At which biaxial strain in the (010) plane does the mean nearest-neighbour distance of Na6ZnSn2 (C2/m) come to 3.016 Å, within 0.002 Å? We answer this with PBEsol calculations in VASP 6.6.1. Only the following settings can be computed: 0, +1.2, +2.4 and +3.6 %.

First run: at +1.2 %, the value is 2.986 Å.

The value so far is too low. We know that stretching a crystal usually moves its atoms apart. The next setting is therefore +3.6 %. It gives 3.017 Å.

This is within the tolerance. The search ends.